**Volume per atom of CoNiSiGe (P2_1/m) as a function of biaxial strain in the (010) plane**

Here the volume per atom of CoNiSiGe (P2_1/m) should come out at 12.623 Å³, within 0.009 Å³. The unknown is the biaxial strain in the (010) plane. We search for it with MACE-MPA-0 runs in MACE 0.3.16. Runs are only possible at -2, -1, 0, +1 and +2 %.

We start at +2 %. The result is 12.753 Å³.

The current value is too high. It is known that stretching a crystal usually gives it more volume. This points towards 0 %, which gives 12.669 Å³.

Fit a straight line to the last two points. It meets the target at about −1.1 %. So the next run is at −1 %, the nearest setting, and gives 12.626 Å³.

That is close enough to 12.623 Å³. The search stops after three runs.

The following table gathers the runs just described. The order is that in which they were made.

```json
[
  {"strain (%)": 2, "volume per atom (Å³)": 12.753},
  {"strain (%)": 0, "volume per atom (Å³)": 12.669},
  {"strain (%)": -1, "volume per atom (Å³)": 12.626}
]
```